# Nitrogen-doped crystals that contain oxygen with a desired gap between filled and empty levels

Which of 15 nitrogen-doped crystals that contain oxygen has a gap between filled and empty levels of 0.31 eV, within 0.03 eV? We calculate the gap between filled and empty levels one candidate at a time with PBEsol in the unnamed plane-wave code.

Previously calculated changes in volume per atom of the candidates are given below.

| candidate | crystal structure | defect | change in volume (%) |
|---|---|---|---|
| Na3InP2O8 | C2/m | N-doped, cell of 42 atoms | 0.74 |
| ZnO | P4_2/mnm | N-doped, +3% biaxial strain in the (001) plane, cell of 32 atoms | -0.48 |
| MgVO3 | Cmcm | N-doped, cell of 40 atoms | 0.01 |
| Na2GaCoO4 | C2/m | N-doped, cell of 32 atoms | 0.46 |
| K6Si2O7 | P2_1/c | N-doped, cell of 30 atoms | 0.96 |
| MgZnO2 | R-3m | N-doped, −1.5% biaxial strain in the (0001) plane, cell of 52 atoms | 0.24 |
| Mg4ZnO5 | Immm | N-doped, cell of 50 atoms | 0.30 |
| Na2SO4 | Fddd | N-doped, cell of 28 atoms | 1.07 |
| ZnSiO3 | Imm2 | N-doped, cell of 50 atoms | 0.35 |
| ZrTi2Pb3O9 | Pmm2 | N-doped, cell of 30 atoms | -0.05 |
| Ba2ZrSnO6 | P4/mmm | N-doped, cell of 40 atoms | 0.56 |
| Ga2O3 | C2/m | N-doped, cell of 30 atoms | 0.77 |
| Cs2O | Pnnm | N-doped, cell of 24 atoms | 0.62 |
| TiO2 | Pbcn | N-doped, cell of 24 atoms | 0.96 |
| NbAlO4 | Pbcn | N-doped, cell of 48 atoms | 0.45 |

The choice is guided by earlier results for nitrogen-doped crystals that contain oxygen: those with a larger change in volume per atom mostly have a larger gap between filled and empty levels. We start with N-doped Mg4ZnO5, whose gap between filled and empty levels comes out as 0.06 eV. The result falls short of the target. Next is N-doped Cs2O, with a larger change in volume per atom of 0.62 %, which yields 0.33 eV. This crystal is the one sought, and the search ends.